### Tuning the band gap of AlBN2 (P3m1) through the thickness of a film with (11-20) faces

We search for the thickness of a film with (11-20) faces that gives AlBN2 (P3m1) a band gap of 1.873 eV within 0.040 eV. The band gap is calculated with PBE in Quantum ESPRESSO. Only the settings 4.3, 5.7, 7.2 and 8.6 Å are available for calculation.

A first calculation at 8.6 Å gives 2.684 eV. At the starting setting, which lies at one end of the range, the value came out too high. All remaining candidates lie on one side of this setting. Of these, 7.2 Å was run next. Its result is 2.441 eV.

The last step went the right way but not far enough. The next run, further on at 5.7 Å, gives 2.318 eV. The change was in the right direction but too small. A run further on, at 4.3 Å, gives 1.884 eV. The target is met within the tolerance. The search ends with this run.

The following table gives every run described above, in the order of execution.

| thickness (Å) | band gap (eV) |
|---|---|
| 8.6 | 2.684 |
| 7.2 | 2.441 |
| 5.7 | 2.318 |
| 4.3 | 1.884 |